I wanted to find the biaxial strain in the (001) plane at which Cu3AuSn4 (C2) had a density of 8.99 g/cm³, to within 0.01 g/cm³, and ran r2SCAN calculations in the unnamed plane-wave code to find it. The calculations could only be run at -1, -0.5, 0, +0.5 and +1 %.

I started at 0 %, which gave 9.08 g/cm³. Since stretching a crystal usually lowers its density and the current value was too high, the next run went to +1 %. That run gave 8.99 g/cm³. Since that was close enough to 8.99 g/cm³, no further runs were needed.